Finding the biaxial strain in the (110) plane that gives Al2Os (I4/mmm) a target volume per atom

The question here is at which biaxial strain in the (110) plane the volume per atom of Al2Os (I4/mmm) reaches 14.036 Å³, within 0.020 Å³. We answer it with SevenNet-l3i5 calculations in SevenNet. Calculations are possible at -1, -0.5, 0, +0.5 and +1 %, and at no other settings.

At 0 %, the first calculation comes out at 14.086 Å³. So far the value is too high, and stretching a crystal usually gives it more volume. That points to -0.5 % as the next setting, and it gives 14.004 Å³. No available setting meets the target. Neighbouring settings -0.5 % and 0 % bracket 14.036 Å³, yet both results fall outside the tolerance. Of the two, -0.5 % comes closest at 14.004 Å³, and linear interpolation puts the target near -0.30 %.